This section locates, by PBE calculations in Quantum ESPRESSO, the strain along [001] under uniaxial stress for which the birefringence of CaS (rock salt) equals 0.007 within 0.001. Calculations are available only at -1, 0, +1 and +2 %.

A first run at 0 % returns 0.000.

The result lies below the target. To establish the direction, a second run at +1 % is needed, and it gives -0.007.

A straight line through the last two runs reaches the target at about -1.0 %. The nearest available setting, -1 %, gives 0.007.

With this, the search for 0.007 is complete after three runs.